This search aimed to find, among 11 point defects in crystals that contain chlorine, one whose defect formation energy came within 0.10 eV of 1.00 eV. Each candidate was calculated in turn with PBEsol using Quantum ESPRESSO 7.5. The maximum shift of a host atom of each candidate was already known from earlier calculations and is listed below.

\begin{tabular}{lrrr}
\hline
candidate & crystal structure & defect & max. shift of a host atom (Å) \\
\hline
K4NaCl5 & C2/m & Li interstitial, cell of 31 atoms & 0.41 \\
K2BrCl & P4/mmm & Br vacancy, cell of 31 atoms & 0.04 \\
CsScBr2Cl & Cmmm & Cs vacancy, +2.25\% biaxial strain in the (110) plane, cell of 29 atoms & 0.07 \\
K2PdCl4 & P4/mmm & K vacancy, cell of 27 atoms & 0.15 \\
NaAgBrCl & R3m & Br-on-Ag antisite, cell of 28 atoms & 0.58 \\
CsAuCl3 & I4/mmm & O interstitial, cell of 31 atoms & 1.09 \\
Mg3H2Cl4 & I4/mmm & Mg vacancy (6-fold site), cell of 35 atoms & 0.30 \\
Na3ClO & Pm-3m & Na vacancy, cell of 34 atoms & 0.43 \\
CsSr2AsCl2 & P-6m2 & As vacancy, cell of 23 atoms & 0.16 \\
BaCl2 & Pnma & Cl vacancy (12-fold site), cell of 23 atoms & 0.12 \\
Cs2SbCl6 & I4\_1/amd & Cl vacancy (site 3 of 4), cell of 35 atoms & 0.31 \\
\hline
\end{tabular}

For point defects in crystals that contain chlorine, a larger maximum shift of a host atom had mostly coincided with a lower defect formation energy in earlier results, so candidates were selected with this in mind.

The first candidate was the Mg vacancy in Mg3H2Cl4, whose defect formation energy came out as 5.47 eV. The result was too high. A candidate with a larger maximum shift of a host atom was therefore chosen, the O interstitial in CsAuCl3 at 1.09 Å, and it gave 1.03 eV. It was thus the crystal the search had aimed at, and no further candidates were examined.